The question here: at what thickness of a film with (11-20) faces does the band gap of MgZnSe2 (P3m1) reach 2.15 eV, within 0.03 eV? We answer it with PBE calculations in GPAW 26.7.0. Only the settings 4.1, 6.2, 8.3 and 10.4 Å can actually be computed here.

Our first calculation is at 4.1 Å, and it gives 2.75 eV. We started at the edge of the range and landed too high. From here the search can only go one way, so we try 6.2 Å. This gives 2.36 eV. Right direction, too small a step. Going on to 8.3 Å gives 2.29 eV. The direction was right, but we are not there yet. At 10.4 Å, further on, we get 2.17 eV. This is within the tolerance, and no further runs are needed.